Searching crystals of space group P6_3/mmc for a target refractive index

Among 11 crystals of space group P6_3/mmc, which reaches a refractive index of 2.012 to within 0.050? Calculations with VASP 6.6.1 at the PBEsol level, one crystal at a time, decide it.

Below are the minimum direct gaps of the candidates, as found in earlier calculations.

\begin{tabular}{lr}
\hline
candidate & minimum direct gap (eV) \\
\hline
KNbO2 & 1.50 \\
K3Mo2IO7 & 2.81 \\
CsCl & 4.57 \\
K3Mo2ClO7 & 3.32 \\
RbZnBr3 & 3.10 \\
GaInO3 & 1.76 \\
K3Mo2BrO7 & 3.12 \\
Al5C3N & 2.05 \\
BaS & 2.50 \\
Zr2SN2 & 1.58 \\
Li3As & 1.80 \\
\hline
\end{tabular}

Following earlier results for crystals of space group P6_3/mmc, in which a larger minimum direct gap mostly came with a lower refractive index, the choice is made accordingly.

1. We start with K3Mo2ClO7, which gives 1.724.
2. Below the target, hence K3Mo2IO7 next, whose minimum direct gap of 2.81 eV is smaller. Result: 1.774.
3. Since the value is too low, we pick BaS with its smaller minimum direct gap (2.50 eV) and obtain 1.992.

That is within tolerance. This crystal is the one looked for, and the search ends.